**Target band gap within crystals that contain tin**

The task is to find, among 12 crystals that contain tin, one whose band gap is 3.357 eV within 0.100 eV. Calculations use rSCAN in GPAW, one crystal at a time. The geometries come from an earlier relaxation with PBEsol.

Already available for all candidates is the mean atomic mass:

| candidate | structure | mean atomic mass (u) |
|---|---|---|
| Ca2TiSnO6 | Pmm2 | 34.27 |
| SiGeSn2O8 | Cmmm | 38.84 |
| Na2SnPbI6 | P4/mmm | 113.33 |
| Si4Ge2SnC | P3m1 | 48.54 |
| WSn3Pb3O12 | R3 | 71.24 |
| SnO2 | fluorite | 50.24 |
| Al2SnO5 | Pnma | 31.58 |
| MgZnSn2O6 | R3 | 42.31 |
| SnTe | rock salt | 123.16 |
| MgSnTeC | R3m | 70.66 |
| Ge3Sn | P3m1 | 84.15 |
| AgAuPdSn | Pmn2_1 | 132.49 |

Among crystals that contain tin, a higher mean atomic mass has mostly gone with a smaller band gap in earlier results, and the choice follows this.

First: SnO2, with a band gap of 0.715 eV.

Too low. Next comes Ca2TiSnO6, with a lower mean atomic mass of 34.27 u, giving 3.411 eV.

This crystal is the one looked for, found after two runs.